## How to set the pressure so that TeO2 (fluorite) reaches a chosen width of the top valence band

At what pressure does TeO2 (fluorite) reach a width of the top valence band of 3.04 eV, to within 0.02 eV? Calculations with PBE in the unnamed code can settle this. The settings available are -2, -1, 0, 1.8, 4.2, 9, 18, 30, 45 and 60 GPa. No other values can be run.

I started at 1.8 GPa, which gives 3.19 eV. Too high, but a single run doesn't show the trend. A second run at 30 GPa gives 4.04 eV. A straight line through the last two runs reaches the target at about -3.2 GPa. The nearest available setting is -2 GPa, which gives 3.05 eV. That meets the target within the tolerance, and the search ends here.